**Finding a wanted Young's modulus among crystals that contain germanium**

The aim is to find which of 10 crystals that contain germanium has a Young's modulus of 200.6 GPa, within 7.0 GPa. The Young's modulus is calculated with MACE-MPA-0 in MACE, one candidate at a time.

Values of the formation energy for the candidates are known from earlier calculations and are collected below.

```
candidate	structure	formation energy (eV/atom)
TiSi2GeO8	Imm2	-2.59
ZnCuGe2O6	R3	-1.41
ScVGe4	F222	-0.27
Cs3AgGe4	Pmmn	-0.20
Ge2SnC3	P3m1	0.62
Ni3PdGe4	Pm	-0.33
GaIr3Ge2	P6/mmm	-0.20
Zr4NiPt3Ge4	R3m	-0.92
Ta3Co3SiGe2	P-6	-0.44
Be2GeSnBi4	I-4	0.23
```

In earlier results for crystals that contain germanium, those with a higher formation energy mostly had a lower Young's modulus. The search relies on this trend when choosing candidates.

For the first candidate, Ni3PdGe4, the calculated Young's modulus is 127.7 GPa.

Because the last result is too low, the search moves to a crystal with a lower formation energy, namely Zr4NiPt3Ge4 (-0.92 eV/atom). The result is 153.9 GPa.

The value falls short of the target. The next choice is ZnCuGe2O6, which has a lower formation energy of -1.41 eV/atom, and the calculation gives 197.1 GPa.

Since this result is within the tolerance of the target value, the search among the candidates is complete.